Search over share of Br replaced by Cl for a target formation energy in Cd3Br4F2 (I4/mmm)

Goal: a formation energy of -1.32 eV/atom (within 0.01 eV/atom) for Cd3Br4F2 (I4/mmm), reached by changing the share of Br replaced by Cl. Calculations were done with PBEsol+D3(BJ) in SIESTA 5.4.2. Calculations could be set up at 0, 50, 75 and 100 % and at no other settings.

At 0 %, the first calculation gave -1.28 eV/atom. After the first run at the end of the range gave too high a value, the only settings left were on one side of it. We ran 50 % next. The result was -1.32 eV/atom. That result met the target of -1.32 eV/atom, and no further runs were made.